# Net spin moment per atom among films with (101) faces

Among 9 films with (101) faces, the one sought has a net spin moment per atom of 0.97 μB, allowing 0.03 μB. Its net spin moment per atom is obtained candidate by candidate with PBE in GPAW 26.7.0. The table lists the mean nearest-neighbour distance for each candidate, known from earlier calculations.

```
candidate,crystal structure,film,mean nearest-neighbour distance (Å)
CrSb2(101),I4/mcm,8.6 Å,2.7489
Mn2GaHg(101),–,"9 Å, Hg at the surface",2.6410
Ce2TeO2(101),I4/mmm,3.9 Å,2.3966
Ga2NiSe4(101),I-42m,14.8 Å,2.3820
SrCo2As2(101),I4/mmm,3.8 Å,2.4426
Co2B(101),I4/mcm,8.1 Å,2.0678
SrFe2BiAs(101),–,"8 Å, Bi at the surface",2.5689
LaCo2As2(101),I4/mmm,3.8 Å,2.4108
CsMn2P2(101),I4/mmm,7.4 Å,2.5143
```

For films with (101) faces, earlier results show that the net spin moment per atom is mostly larger where the mean nearest-neighbour distance is larger. This rule guides which candidate comes next. Starting with Ce2TeO2(101) gives 0.40 μB. Since the result falls short of the target, Mn2GaHg(101) follows, its mean nearest-neighbour distance being larger at 2.6410 Å. The result is 1.55 μB. The last two points, taken on a straight line, suggest a mean nearest-neighbour distance of about 2.5177 Å. The best remaining match is CsMn2P2(101), with 2.5143 Å, and its result is 0.98 μB. This is the crystal the search was looking for, found after three runs.